Target: a volume per atom of 13.24 Å³ for ReO3 (ReO3 type), within 0.02 Å³. The setting to vary is the strain along [001] under uniaxial stress. All runs use r2SCAN in VASP 6.6.1. The search is limited to -1, 0, +1 and +2 %. Runs cannot be made at any other setting.

The first run is at 0 %. It gives 13.35 Å³.

The value so far is too high. It is known that stretching a crystal usually gives it more volume. The next setting is therefore -1 %. It gives 13.24 Å³. That is close enough to 13.24 Å³. No further runs are needed.